Search among crystals that contain cadmium for a specified value of the maximum atomic spin moment

The task is to identify which of 11 crystals that contain cadmium has a maximum atomic spin moment of 4.26 μB within 0.09 μB. Candidates are calculated one after another with PBEsol, using the unnamed plane-wave code. For each candidate, the volume per atom has been obtained in earlier calculations. These values are collected in the table below.

| candidate | volume per atom (Å³) |
|---|---|
| MnCd2S3 (I-4m2) | 22.9 |
| Pr2TiCdO6 (Fm-3m) | 12.9 |
| MgCd2CoO4 (P3m1) | 13.7 |
| LiDy4MnCd2 (R-3m) | 24.4 |
| Mn2CdHgS4 (P3m1) | 23.1 |
| MnCd2Re5Ge4 (Cmmm) | 17.4 |
| MnCdC2O6 (R-3) | 10.7 |
| CdCu2SnO4 (P-3m1) | 14.4 |
| Mg2CdCo3O6 (R3) | 12.1 |
| MnCd4Te4Se (R3m) | 32.1 |
| MgCd2CoO4 (Cm) | 13.7 |

In earlier results for crystals that contain cadmium, the volume per atom and the maximum atomic spin moment mostly increase together. This relation, limited to crystals that contain cadmium, served as a guide in the search.

A first calculation is performed for Pr2TiCdO6 and yields a maximum atomic spin moment of 2.02 μB.

With the result below the target, LiDy4MnCd2 is selected next for its larger volume per atom of 24.4 Å³. This yields 4.61 μB.

Assuming a linear relation between the last two points, the target corresponds to a volume per atom of roughly 22.8 Å³. Among the candidates left, MnCd2S3 is closest at 22.9 Å³, and it yields 3.83 μB.

A linear estimate from the two most recent results points to a volume per atom of about 23.7 Å³. The nearest remaining candidate is Mn2CdHgS4, with 23.1 Å³, for which 4.13 μB is obtained.

A volume per atom between 23.1 Å³ and 24.4 Å³ is indicated by the search rule together with the results obtained so far. Since no untried candidate has a volume per atom within these bounds, no further calculations were carried out. The closest result, 4.13 μB, was obtained for Mn2CdHgS4.